The target here is a volume per atom of 13.20 Å³ for In2O3 (Ia-3), accepted within 0.03 Å³. Runs at different values of the biaxial strain in the (001) plane are calculated with PBEsol in Quantum ESPRESSO until one meets it. The set of settings for which runs can be carried out is fixed to -2.4, -1.2, 0, +1.2 and +2.4 %.

The first run, at +2.4 %, gives 13.33 Å³. The next setting follows from the fact that stretching a crystal usually gives it more volume. Since the value so far is too high, the run is made at 0 %, and the result is 13.03 Å³. The last two results define a straight line that reaches the target at about +1.4 %. Since the closest setting available is +1.2 %, the next run uses it and gives 13.18 Å³. This value matches 13.20 Å³ within the tolerance, which ends the search.